Which of 10 crystals that contain aluminium has a formation energy of -3.21 eV/atom, within 0.05 eV/atom? The formation energy is calculated with r2SCAN in the unnamed code, one candidate at a time. The table lists the known mean atomic mass of every candidate.

```
candidate            mean atomic mass (u)
TiAl2Co (P4/mmm)                       40
Al2O3 (R-3)                            20
TiAl2NiCu4 (Pmmm)                      52
Ti4Al3Si5 (Cm)                         34
Al4Co2AgRu (I4/mmm)                    54
CaMgAlAgS4 (I-4)                       41
BeAl2SiAs4 (I-42m)                     49
AlInBiAs (Pm)                         106
AlGa2AsN2 (P3m1)                       45
Al7Sb6As (R3m)                         71
```

Among crystals that contain aluminium, a higher mean atomic mass has mostly gone with a higher formation energy in earlier results. The search uses this to pick the next candidate.

A first calculation for TiAl2NiCu4 yields -0.16 eV/atom. Since the value is above the target, Al2O3 is chosen for its lower mean atomic mass of 20 u. Its result is -3.23 eV/atom. This is the crystal sought. The search took two runs.